We search 12 crystals of space group P-42m for a volume per atom of 14.1 Å³, within 0.7 Å³. Candidates are calculated one by one with PBE in Quantum ESPRESSO.

The mean atomic mass is already known for each candidate.

\begin{tabular}{lr}
\hline
candidate & mean atomic mass (u) \\
\hline
Zr2HfGeO8 & 46.8 \\
YAlGa2N4 & 38.9 \\
BaNaGaIn2P4 & 64.8 \\
AlGa6InN8 & 42.0 \\
Zn2CdHgTe4 & 119.3 \\
Si14GeC & 29.9 \\
Ga2InSbN4 & 54.0 \\
ZrTiNb2O8 & 37.7 \\
AlGaIn2P4 & 56.3 \\
TiSi2Ge4Sn & 64.2 \\
SiGePb2C4 & 70.4 \\
Ga4Sb2AsP & 78.5 \\
\hline
\end{tabular}

A guide for crystals of space group P-42m: when the mean atomic mass is higher, the volume per atom is mostly larger. Earlier results show this.

AlGa6InN8 is tried first. Its volume per atom is 12.1 Å³. That is too low. So we take a crystal with a higher mean atomic mass: Zr2HfGeO8, at 46.8 u. It gives 11.0 Å³. The result for Zr2HfGeO8 moved away from the target, against the rule of thumb. So mean atomic mass is not all that counts. The search goes on. Since the value is too low, the next candidate has a higher mean atomic mass. That is AlGaIn2P4, with 56.3 u. Its result is 23.5 Å³. The last two results, joined by a straight line, point to a mean atomic mass of about 49.2 u. Nearest among the remaining crystals is Ga2InSbN4, with 54.0 u. Its result is 14.5 Å³. The target was 14.1 Å³, and this crystal meets it. We stop after four runs.